We look for a crystal among 14 crystals that contain tellurium whose density is 7.817 g/cm³, to within 0.100 g/cm³. Candidates are calculated one by one with WC in GPAW 26.7.0.

The table below gives the mean atomic mass of every candidate, which is known beforehand.

```
candidate           mean atomic mass (u)
CdTe (zinc blende)                   120
ZnGaInTe4 (I-4)                      109
LaTe (rock salt)                     133
MgTe (wurtzite)                       76
HgTe (wurtzite)                      164
PbTe (NiAs type)                     167
RuTeSe (Pmn2_1)                      103
BaHgTe2 (R-3m)                       148
PbTe (Cmcm)                          167
ZnAlInTe2S2 (C2)                      75
PbTe (CsCl type)                     167
CdPbTe2 (Pmn2_1)                     144
SnPbTe2 (P4/mmm)                     145
AgInTe2 (P3m1)                       119
```

For crystals that contain tellurium, earlier results suggest that a higher mean atomic mass usually comes with a higher density, and the search follows this.

For the first candidate, PbTe (CsCl type), the density comes out as 9.310 g/cm³.

The value is too high, which points to a lower mean atomic mass. The next choice, LaTe at 133 u, yields 6.768 g/cm³.

A straight line through the two latest results meets the target at a mean atomic mass of about 147 u, so the next candidate is BaHgTe2, at 148 u. It yields 7.138 g/cm³.

Too low. Moving to a higher mean atomic mass, the search takes HgTe, at 164 u, which returns 7.862 g/cm³.

That matches the target of 7.817 g/cm³, so this crystal is the one sought.